## Search over pressure for a target band gap of AlSbO4 (P3_121)

For AlSbO4 (P3_121), the question was at which pressure its band gap would equal 2.589 eV, within 0.010 eV. It was answered with PBE calculations run in VASP. The settings open to the runs were limited to 0, 1.5, 3 and 6 GPa.

At 6 GPa, the first result was 2.444 eV.

The value from the first run, made at the edge of the available settings, was too low. This left settings on one side only. 3 GPa came next and gave 2.585 eV. That value was close enough to 2.589 eV, and the search stopped there, having taken two runs.